Target: band gap = 1.734 eV ± 0.100 eV. Candidates: 9 crystals that contain nitrogen. Method: vdW-DF-C09 in SIESTA 5.4.2, one candidate per run. The geometries were taken from a prior relaxation with PBEsol.

Known mean atomic mass of the candidates:

```
candidate,mean atomic mass (u)
ZrFeN2Cl (F222),42
HfMoN2 (P-6m2),76
Li3TlH8N4 (I-4),18
Al5GaN6 (P31m),24
ZrVN2Cl (I-4m2),41
Si5GeN8 (I-4),23
TaZn2N3 (C2/m),59
YAlB2N4 (R3m),24
TaGaPb2N4 (P4mm),90
```

The choice is guided by earlier results for crystals that contain nitrogen, in which a higher mean atomic mass was mostly accompanied by a smaller band gap. Calculation begins with ZrVN2Cl, which gives 0.000 eV. The value is below the target, which calls for a lower mean atomic mass. Li3TlH8N4, at 18 u, gives 1.713 eV. This crystal is the one sought, and the search ends after two runs.